This search goes through 13 crystals that contain germanium to find a mean nearest-neighbour distance of 1.99 Å, within 0.03 Å. We calculate the mean nearest-neighbour distance with PET-OMat-S in UPET for one crystal at a time. The following table shows the mean atomic mass, known in advance for every candidate.

| candidate | structure | mean atomic mass (u) |
|---|---|---|
| Co3NiSi3Ge | R3 | 49.0 |
| Si8GeSnC6 | Pm | 30.5 |
| Si3Ge6SnPb2 | P31m | 87.8 |
| Ba3GeO5 | I4/mcm | 62.7 |
| BeCu2GeTe4 | I-4 | 89.9 |
| Li2AlGaGe2 | P-4m2 | 42.6 |
| GeSn3O8 | Immm | 46.4 |
| GeC3 | P-4m2 | 27.2 |
| Cd2GeSnAs4 | Aem2 | 89.5 |
| GaGe2SbTe5 | Cm | 108.3 |
| Co8Si7Ge | Pm | 46.3 |
| Ni2SiGe | Pmc2_1 | 54.5 |
| Ta2Co4Si3Ge | Amm2 | 75.5 |

To choose among the candidates, the search uses what earlier results show for crystals that contain germanium, namely that a higher mean atomic mass mostly comes with a larger mean nearest-neighbour distance.

We begin with Co3NiSi3Ge and obtain 2.33 Å. Since the value is too high, we choose Si8GeSnC6, with a lower mean atomic mass of 30.5 u. The calculation gives 1.97 Å. This crystal is therefore the one the search looks for.